## Search among crystals of two elements for a specified transverse speed of sound

For 14 crystals of two elements, the task is to find one whose transverse speed of sound equals 4.49 km/s within 0.10 km/s, by calculating the transverse speed of sound of single candidates in SIESTA 5.4.2 with vdW-DF-C09.

Earlier calculations provide the volume per atom for every candidate, as shown below.

| candidate | volume per atom (Å³) |
|---|---|
| Al2Ru (I4/mmm) | 13.9 |
| GaP (wurtzite) | 20.7 |
| LaAg (CsCl type) | 25.7 |
| RuO2 (Pa-3) | 9.4 |
| WMo (CsCl type) | 15.6 |
| SrH2 (Pnma) | 14.4 |
| LaAu (CsCl type) | 25.0 |
| LaZn (CsCl type) | 24.9 |
| WO3 (Cmcm) | 14.0 |
| ZnO (wurtzite) | 11.8 |
| IrO2 (Pa-3) | 9.6 |
| VRu3 (Cu3Au type) | 13.4 |
| WO3 (P4/nmm) | 14.0 |
| Li2Se (antifluorite) | 18.0 |

For crystals of two elements, earlier results indicate that the transverse speed of sound is mostly lower where the volume per atom is larger. The candidates are chosen on this basis.

1. The search begins with LaAg, giving 1.30 km/s.
2. Being below the target, the result points to a smaller volume per atom. For RuO2 (volume per atom 9.4 Å³), the calculation gave 4.55 km/s.

The value falls within the tolerance, so the search was stopped at this crystal.